Finding a target mean nearest-neighbour distance for HfSnO4 (P4/mmm) by varying the pressure

We want to find the pressure at which HfSnO4 (P4/mmm) has a mean nearest-neighbour distance of 2.168 Å, allowing 0.002 Å either way. Each run is a calculation with LDA in SIESTA 5.4.2. Runs are available at 0, 4, 8 and 12 GPa and at no other settings.

We start at 0 GPa and get 2.178 Å. The value so far is too high. We know that pressure usually brings the atoms closer together, so the next setting to try is 8 GPa. It gives 2.157 Å. Drawing a straight line through the last two results, we expect the target near 3.8 GPa. We run at 4 GPa, the closest setting we can use, and get 2.167 Å. That result is close enough to 2.168 Å, and we can stop.

The table below lists every run described above, in the order in which it was made.

\begin{tabular}{lr}
\hline
pressure (GPa) & mean nearest-neighbour distance (Å) \\
\hline
0 & 2.178 \\
8 & 2.157 \\
4 & 2.167 \\
\hline
\end{tabular}